Selecting crystals of space group R3 that contain oxygen by their lattice parameter a

Among 15 crystals of space group R3 that contain oxygen, we searched for one with a lattice parameter a of 5.172 Å to within 0.030 Å. Each candidate was calculated in turn with SevenNet-0+D3(BJ) as implemented in SevenNet 0.13.0.

The table below gives the known mean atomic mass for each candidate.

```json
[
  {"candidate": "MgHf2ZnO6", "mean atomic mass (u)": 54.3},
  {"candidate": "ScAlGa2O6", "mean atomic mass (u)": 30.7},
  {"candidate": "ZnCdSiGeO6", "mean atomic mass (u)": 37.4},
  {"candidate": "AlGaO3", "mean atomic mass (u)": 28.9},
  {"candidate": "Y2AlGaO6", "mean atomic mass (u)": 37.1},
  {"candidate": "Mg2TiSiO6", "mean atomic mass (u)": 22.1},
  {"candidate": "Mg2ZrSiO6", "mean atomic mass (u)": 26.4},
  {"candidate": "Mg2HfSiO6", "mean atomic mass (u)": 35.1},
  {"candidate": "Al3BiO6", "mean atomic mass (u)": 38.6},
  {"candidate": "LaY2ScO6", "mean atomic mass (u)": 45.8},
  {"candidate": "Mg2GeSnO6", "mean atomic mass (u)": 33.6},
  {"candidate": "LiTa2AgO6", "mean atomic mass (u)": 57.3},
  {"candidate": "KLiTaNbO6", "mean atomic mass (u)": 41.6},
  {"candidate": "Li2TaNbO6", "mean atomic mass (u)": 38.4},
  {"candidate": "Cd2SiGeO6", "mean atomic mass (u)": 42.2}
]
```

The search is guided by a trend seen in earlier results for crystals of space group R3 that contain oxygen. In these, a higher mean atomic mass is mostly accompanied by a larger lattice parameter a. We started with Y2AlGaO6, which gave 5.369 Å. With the result above the target, we turned to AlGaO3, whose mean atomic mass of 28.9 u is lower. It yielded 4.902 Å. A linear estimate based on the last two results points to a mean atomic mass of about 33.6 u. The next candidate was therefore Mg2GeSnO6, at 33.6 u, which gave 5.158 Å. It is therefore the crystal that was looked for. The search required three runs.